The task is to find the pressure at which Si6GeSn (R3m) has a lattice parameter c of 9.681 Å, to within 0.006 Å. Calculations with PBE, run in GPAW 26.7.0, are used for this. Runs can be carried out at 0, 1, 2 and 3 GPa, and at no other setting.

At 0 GPa, the starting point, the result is 9.764 Å. So far the value is too high. It is known that pressure usually shortens the lattice parameters. The search therefore moves to 1 GPa, with the result 9.722 Å.

A linear estimate gives about 2.0 GPa. The next run uses the nearest available setting, 2 GPa, and yields 9.682 Å. This is within the tolerance, so the search ends.